We want the biaxial strain in the (0001) plane at which the in-plane stress of LiF (wurtzite) comes to -1.74 GPa, give or take 0.10 GPa, and we are finding it with WC in Quantum ESPRESSO. Runs are only possible at -2, -1, +1 and +2 %.

At +1 %, the starting point, the result is 0.66 GPa. So far the result is too high. Since more stretching needs more tensile stress, we moved to -1 % next, and that gave -0.80 GPa. Drawing a straight line through the last two results puts the target near -2.3 %. We ran the closest available setting, -2 %, and got -1.71 GPa. That result falls inside the tolerance, which completes the search.